Question: which pressure brings the Fermi velocity of MnPt3 (Cu3Au type) to 4.817 ×10⁵ m/s, within 0.007 ×10⁵ m/s? We use r2SCAN calculations in VASP to find out. The available settings are 0, 1.5, 3 and 6 GPa. No other values can be used.

First we calculate at 6 GPa. This gives 4.878 ×10⁵ m/s. Our first run took an end setting. The value came out too high. So we can only move in one direction. We try 3 GPa and get 4.812 ×10⁵ m/s. This lies within the tolerance. The search took two runs. By interpolation between the runs, the value 4.817 ×10⁵ m/s lies at about 3.23 GPa.